Which of 11 crystals of two elements has a refractive index of 1.897, within 0.040? We calculate the refractive index with r2SCAN+D3(BJ) in the unnamed plane-wave code, one candidate at a time. Earlier calculations give the band gap of each candidate:

```
candidate	structure	band gap (eV)
SrO	NiAs type	3.54
BN	zinc blende	5.01
CdCl2	CdI2 type	4.25
ZrO2	I4_1/amd	4.50
ZnS	P6_3mc	2.81
SnO2	Pbcn	2.15
TiO2	rutile	2.23
MgF2	rutile	8.14
WS2	R3m	1.15
GeSe2	I-42d	1.85
Li2O	antifluorite	5.83
```

Earlier results for crystals of two elements show that a larger band gap mostly goes with a lower refractive index. This guides the choice. The first candidate is CdCl2. Its refractive index comes out at 1.808. Too low. We move to a smaller band gap and pick ZnS, whose band gap is 2.81 eV. This gives 2.329. A straight line through the last two results reaches the target at a band gap near 4.00 eV. The closest candidate still left is SrO (3.54 eV), which gives 1.904. So the search ends with this crystal, close enough to 1.897.